**Adjusting the volume per atom of ZrHfO4 (P-4m2) by varying the pressure**

For ZrHfO4 (P-4m2), the pressure is to be found at which the volume per atom comes to 10.89 Å³ ± 0.03 Å³. Each setting is calculated with vdW-DF3-opt2 in Quantum ESPRESSO. The possible settings for a run are limited to 0, 2.5, 5 and 10 GPa, so the answer has to be found among these values.

A first calculation at 0 GPa returns 11.18 Å³. The present result is too high, and pressure lowers the volume per atom. This points to 2.5 GPa as the next setting. There the value comes out at 11.04 Å³. Assuming a straight-line dependence through the last two runs, the target would be met at about 5.2 GPa. At 5 GPa, the nearest available setting, the result is 10.90 Å³. With this the target of 10.89 Å³ is met within the tolerance, and the search is complete.